# Searching crystals that contain germanium for a given band gap

The question is which of 13 crystals that contain germanium has a band gap of 2.51 eV, within 0.10 eV. The band gap is calculated with MS2 in VASP, for one candidate at a time.

Below, the mean nearest-neighbour distance of each candidate is given. All values stem from earlier calculations.

<table>
<tr><th>candidate</th><th>mean nearest-neighbour distance (Å)</th></tr>
<tr><td>CdGeSe2 (P4/mmm)</td><td>2.806</td></tr>
<tr><td>GeSe (rock salt)</td><td>2.791</td></tr>
<tr><td>CsGeCl3 (cubic perovskite)</td><td>2.850</td></tr>
<tr><td>GeSn2 (fluorite)</td><td>2.962</td></tr>
<tr><td>WGe2 (I4/mmm)</td><td>2.672</td></tr>
<tr><td>SrGeO3 (cubic perovskite)</td><td>2.074</td></tr>
<tr><td>CaGeSn2O6 (P4/mmm)</td><td>2.170</td></tr>
<tr><td>Ge5Pb3 (Pm)</td><td>2.599</td></tr>
<tr><td>HfGeO4 (I-4m2)</td><td>1.935</td></tr>
<tr><td>Si3GeSn2 (Imm2)</td><td>2.476</td></tr>
<tr><td>Hf2SiGeO8 (I-4m2)</td><td>1.751</td></tr>
<tr><td>ZrSi2GeO8 (C2/m)</td><td>1.825</td></tr>
<tr><td>Hg2Ge (antifluorite)</td><td>2.840</td></tr>
</table>

The choice is guided by earlier results. For crystals that contain germanium, those with a larger mean nearest-neighbour distance mostly show a smaller band gap. First, Hf2SiGeO8 is calculated. The result is 5.37 eV. The result is too high. The next candidate is Si3GeSn2, with a larger mean nearest-neighbour distance of 2.476 Å. It gives 0.63 eV. On a straight line through the last two points, the target lies at a mean nearest-neighbour distance of about 2.188 Å. CaGeSn2O6, with 2.170 Å, is nearest among those left. Its result is 2.45 eV. This crystal fits. Three runs were made in all.